Finding the biaxial strain in the (001) plane that sets the in-plane stress of ZrHfMo2Si2 (Pmc2_1)

For ZrHfMo2Si2 (Pmc2_1), the biaxial strain in the (001) plane is adjusted until the in-plane stress comes to -3.00 GPa, within 0.50 GPa. The in-plane stress is calculated with PBEsol in CP2K. Runs are available only at -1.6, -0.8, +0.8 and +1.6 %.

The search starts at +0.8 %. The result is 2.63 GPa. The last result was too high. The next setting was chosen on the side indicated by a known effect. That effect is that more stretching needs more tensile stress. With -0.8 %, the value is -2.77 GPa. This is within the tolerance of the target, so the search stops.